Crystals of four elements screened for a prescribed volume per atom

This section describes a search among 11 crystals of four elements for a volume per atom of 20.1 Å³, with a tolerance of 0.6 Å³. Calculations are performed with LDA in SIESTA 5.4.2, one candidate at a time. The mean atomic mass of each candidate is already known and is listed in the following table.

| candidate | structure | mean atomic mass (u) |
|---|---|---|
| Sr2ZrSnO6 | P4/mmm | 48.1 |
| MgZnGe4O10 | Amm2 | 33.8 |
| Hf2TiWC4 | C2/m | 79.6 |
| SrLi3AuSb2 | R3m | 78.4 |
| NbBi2SbBr2 | P-6m2 | 132.1 |
| MgCrPBr | Pmm2 | 46.8 |
| Sc3Al2InN6 | P3m1 | 32.3 |
| Ga4AsPN2 | P3m1 | 51.6 |
| Zr3Ti3Al2Ni | Amm2 | 58.9 |
| Ga2In4Sb3As3 | Pmn2_1 | 99.1 |
| ZrSi3Ge2C2 | R3m | 43.1 |

The choice of candidates is guided by earlier results for crystals of four elements, in which a higher mean atomic mass mostly goes with a larger volume per atom. For Sc3Al2InN6, the first candidate, the calculated volume per atom is 12.9 Å³. This result is below the target, so a crystal with a higher mean atomic mass is taken next: SrLi3AuSb2, whose mean atomic mass is 78.4 u. It gives 20.9 Å³. The last result exceeds the target. A candidate with a lower mean atomic mass is therefore calculated: Zr3Ti3Al2Ni (58.9 u), which yields 17.3 Å³. The search was ended at this stage. According to the guiding rule and the values computed so far, a mean atomic mass between 58.9 u and 78.4 u would be required. None of the untried candidates has a mean atomic mass in that range. The closest value, 20.9 Å³, was obtained for SrLi3AuSb2.